## Share of Se replaced by Br needed for a target lattice parameter c in Cd3Se2S (Cm)

Task: find the share of Se replaced by Br at which the lattice parameter c of Cd3Se2S (Cm) reaches 10.2201 Å, within 0.0100 Å. Calculations with PBEsol in the unnamed code. Runs are available only at 0, 8.33, 12.5 and 25 %.

First run at 12.5 % gives 10.1992 Å.

Too low. One run does not show the direction, so a second run at 0 %: 10.0896 Å.

Further from the target after the last step. Other side, at 25 %, gives 10.2531 Å.

The two neighbouring settings 12.5 % and 25 % bracket the target of 10.2201 Å, yet both results are outside the tolerance, so the search stops here. Nearest result: 10.1992 Å, for 12.5 %. Linear estimate of where the target would be reached: 17.3 %.